Target for this search: a volume per atom of 11.4 Å³, within 0.2 Å³, among 10 crystals that contain iron. Candidates are calculated in turn with PET-OMat-S in UPET. The mean atomic mass is already known for each candidate and is listed below.

| candidate | mean atomic mass (u) |
|---|---|
| MnFeNiPd (Pmm2) | 69.0 |
| Fe5Ni3 (C2) | 56.9 |
| NdFeCuSi3 (P-6m2) | 58.0 |
| Fe3Au3O8 (R32) | 63.3 |
| FeCoSb2PS (Pm) | 70.2 |
| Fe2CoNi2Pd3 (Amm2) | 75.9 |
| FeNi (P4/nmm) | 57.3 |
| ScAlFe2O6 (R3) | 28.0 |
| Fe2NiAg (P3m1) | 69.6 |
| FeMoSbP (Pm) | 76.1 |

The choice of candidates draws on earlier results for crystals that contain iron, in which those with a higher mean atomic mass mostly show a larger volume per atom.

Starting with Fe3Au3O8, the calculation gives 13.0 Å³. Too high. Next is Fe5Ni3, whose mean atomic mass of 56.9 u is lower, with a result of 11.4 Å³. This crystal is the one that was looked for, and the search ends here.